Screening films with (11-20) faces that contain tellurium for a set ionisation energy

Which of 11 films with (11-20) faces that contain tellurium has an ionisation energy of 5.347 eV, within 0.030 eV? We calculate the ionisation energy with PBE in GPAW with local orbitals, one candidate at a time.

Earlier calculations give us a starting point: the band gap of each candidate, shown in the table below.

| candidate | crystal structure | film | band gap (eV) |
|---|---|---|---|
| AgSbTeSe(11-20) | P3m1 | 8.5 Å | 0.9 |
| GeTe(11-20) | R3m | 8.5 Å | 0.8 |
| GaAuTeS(11-20) | R3m | 6.4 Å | 0.5 |
| BeCdHgTe3(11-20) | P3m1 | 4.5 Å | 2.0 |
| ZnCdTe2(11-20) | P3m1 | 4.5 Å | 2.6 |
| MgPbTeSe(11-20) | R3m | 6.4 Å | 0.7 |
| PtTeSe(11-20) | P-3m1 | 3.9 Å | 0.3 |
| Cd3Te2Se(11-20) | P3m1 | 4.6 Å | 2.1 |
| SnPbTeS(11-20) | R3m | 4.4 Å | 1.3 |
| GeSnTeS(11-20) | R3m | 6.3 Å | 0.7 |
| CdPbTeSe(11-20) | R3m | 4.4 Å | 2.1 |

When choosing among films with (11-20) faces that contain tellurium, it helps that a larger band gap has mostly gone with a higher ionisation energy in earlier results for such crystals. We let this guide the search. Our first calculation is for AgSbTeSe(11-20), with a result of 5.100 eV. Too low. The next candidate should have a larger band gap, so we pick SnPbTeS(11-20), with 1.3 eV, and get 4.556 eV. The result for SnPbTeS(11-20) moved away from the target, against the rule of thumb, so band gap is not all that matters. The search goes on. We are too low, which points to a crystal with a larger band gap. With 2.1 eV, Cd3Te2Se(11-20) fits, and it gives 5.468 eV. A straight line through the last two results puts the target at a band gap of about 2.0 eV. Of the candidates left, BeCdHgTe3(11-20) comes nearest (2.0 eV), and it gives 5.353 eV. This crystal matches the target of 5.347 eV, so the search ends after four runs.